## A target minimum direct gap among crystals of space group P2/m

A minimum direct gap of 0.28 eV, within 0.05 eV, is sought among 12 crystals of space group P2/m. Candidates are calculated one after another with PBEsol in VASP.

Earlier calculations give the mean nearest-neighbour distance of each candidate. The table below lists them.

```
candidate	mean nearest-neighbour distance (Å)
La4Se3O3	2.5700
HfSn3O8	2.0702
ZrGe3O8	1.9170
ScGaN2	2.1132
RbMg4ScAs4	2.6860
HfGe3O8	1.9150
ScInN2	2.2575
HfCd4SiO8	2.0341
RbYMg4As4	2.7141
LuScIn2N4	2.2914
Pb8Se5S3	2.9910
YScGaInN4	2.2113
```

Earlier results for crystals of space group P2/m suggest a rule. A larger mean nearest-neighbour distance mostly comes with a smaller minimum direct gap. Candidates were chosen with this in mind.

1. The search begins with HfCd4SiO8, which gives 1.23 eV.
2. The result is above the target. So the next candidate has a larger mean nearest-neighbour distance: La4Se3O3, at 2.5700 Å. It gives 0.26 eV.

This crystal is therefore the one sought.